## Finding the pressure that gives SrTi2GeO6 (P4/mmm) a chosen density

This search asks which pressure gives SrTi2GeO6 (P4/mmm) a density of 5.208 g/cm³, with a tolerance of 0.010 g/cm³. The answer comes from a series of calculations with PBEsol in Quantum ESPRESSO 7.5. Only 0, 2, 4 and 6 GPa are available as settings for the runs, and any answer must be chosen from among them.

A first run at 0 GPa gives us 5.076 g/cm³. With a value that is too low, we can use what physics tells us to pick the next setting. In this case pressure raises the density, which points toward 2 GPa, and that setting gives 5.128 g/cm³. A straight line through the last two runs reaches the target at about 5.1 GPa. The nearest setting available is 6 GPa, and it gives 5.227 g/cm³. With the target enclosed by the results at 2 GPa and 6 GPa, we calculate at 4 GPa in between and obtain 5.178 g/cm³. The search stops at this point because the target 5.208 g/cm³ falls between the results of the neighbouring settings 4 GPa and 6 GPa, and both lie outside the tolerance. The closer one is 6 GPa, giving 5.227 g/cm³. Interpolating along a straight line between the two results places the target at about 5.2 GPa.